A crystal with the target density of states near the Fermi level among crystals of space group P3m1

I looked for a crystal among 11 crystals of space group P3m1 whose density of states near the Fermi level is 0.248 states/eV per atom, allowing 0.020 states/eV per atom either way, using vdW-DF2 in SIESTA on one candidate at a time. The crystal structures were relaxed beforehand with PBEsol, not with the method used here. For each candidate the table gives the known mean atomic mass.

| candidate | mean atomic mass (u) |
|---|---|
| W3MoN4 | 88 |
| VW3N4 | 82 |
| NbSi3C4 | 28 |
| Al2GaBSb4 | 78 |
| TiW3N4 | 82 |
| Co3Ni2Ru | 66 |
| VSi3C4 | 23 |
| TaSi3C4 | 39 |
| RuW3N4 | 89 |
| TaWN2 | 98 |
| AlCuAg | 66 |

Earlier results for crystals of space group P3m1 show that those with a higher mean atomic mass mostly have a higher density of states near the Fermi level. I use this to guide the choice. I start with VW3N4, which gives 0.691 states/eV per atom. Too high, so I move to a lower mean atomic mass and pick TaSi3C4 (39 u). The result is 0.309 states/eV per atom. Going by a straight line through the last two results, the target lies near a mean atomic mass of 32 u. The closest remaining candidate is NbSi3C4, at 28 u, which gives 0.318 states/eV per atom. NbSi3C4 did not behave as the rule of thumb predicts and moved the value away from the target. I conclude that the mean atomic mass is not everything and continue. To bring the value down I go to a lower mean atomic mass: VSi3C4 at 23 u gives 0.236 states/eV per atom. This crystal meets the target within the tolerance, and I stopped after four runs.